This search looks for the biaxial strain in the (100) plane that gives VNi2 (Immm) a density of 8.60 g/cm³ ± 0.01 g/cm³. The runs are made with PBEsol in VASP 6.6.1. The available settings are limited to -1.5, -1, -0.5 and 0 %.

The first run is at 0 % and gives 8.48 g/cm³. So far the value is too low. It is known that stretching a crystal usually lowers its density. This points to -0.5 % as the next setting. The result is 8.53 g/cm³. Joined by a straight line, the last two runs reach the target at about -1.20 %. So the next run is at -1 %, the nearest setting available. It gives 8.57 g/cm³. A straight line through the last two runs reaches the target near -1.37 %. The nearest available setting is -1.5 %, which gives 8.61 g/cm³. This lies within the tolerance. The search ends after four runs.

The runs, in the order in which they were made, are as follows.

| strain (%) | density (g/cm³) |
|---|---|
| 0 | 8.48 |
| -0.5 | 8.53 |
| -1 | 8.57 |
| -1.5 | 8.61 |